# Search over strain along [0001] under uniaxial stress for a target density in Al2In5As5P2 (R3m)

At which strain along [0001] under uniaxial stress does the density of Al2In5As5P2 (R3m) come to 4.913 g/cm³, within 0.004 g/cm³? We answer this with PBEsol runs in VASP. The setup allows runs at -1, 0, +1 and +2 % and at no other settings.

At 0 % the calculation returns 4.885 g/cm³. The current value is too low. Because stretching a crystal usually lowers its density, the search continues with −1 % and gets 4.912 g/cm³. The value is close enough to 4.913 g/cm³, so the search closes after two runs.